**Strain along [0001] under uniaxial stress required for a target volume per atom in AlN (wurtzite)**

We want to find the strain along [0001] under uniaxial stress that brings the volume per atom of AlN (wurtzite) to 10.314 Å³, within 0.010 Å³. The volume per atom is calculated with LDA, using VASP 6.6.1. Runs are possible at -1.6, -0.8, 0, +0.8 and +1.6 % and at no other setting.

A first run at 0 % gives 10.264 Å³. The value so far is too low. Since stretching a crystal usually gives it more volume, the next run moves to +1.6 %, which gives 10.363 Å³. The straight line through the last two points crosses the target at about +0.81 %. Running at +0.8 %, the closest available setting, gives 10.312 Å³. That result is close enough to 10.314 Å³, and the search stops.